In search of the right biaxial strain in the (100) plane: the volume per atom of CoSbO4 (I-4m2)

Using SevenNet-l3i5 in SevenNet, I looked for the biaxial strain in the (100) plane at which the volume per atom of CoSbO4 (I-4m2) equals 12.173 Å³ to within 0.020 Å³. I could only run the calculations at -1.6, -0.8, 0, +0.8 and +1.6 %, so the answer has to come from those settings.

At +0.8 %, the result is 12.523 Å³. So far the value was too high. It is well established that stretching a crystal usually gives it more volume, so the next setting to try was −0.8 %, and it gave 12.281 Å³. The linear estimate from the last two runs is about −1.51 %. The nearest setting I can use is −1.6 %, which gives 12.168 Å³. That is close enough to the target of 12.173 Å³, so the search ends after three runs.